The task: find the pressure at which GaSbTeSe2 (R3m) has a mean nearest-neighbour distance of 2.7018 Å, within 0.0030 Å. We use r2SCAN+D3(BJ) in VASP 6.6.1 for each run. The calculations can be done at 0, 2, 4 and 8 GPa. No other settings are available.

Our first setting is 0 GPa. It gives 2.7642 Å. The last value was too high. Since pressure usually brings the atoms closer together, the right move is toward 4 GPa. The result there is 2.7308 Å. The linear estimate from the last two runs is about 7.5 GPa. The nearest setting is 8 GPa. There we get 2.7038 Å. That is within the tolerance, so the search stops here.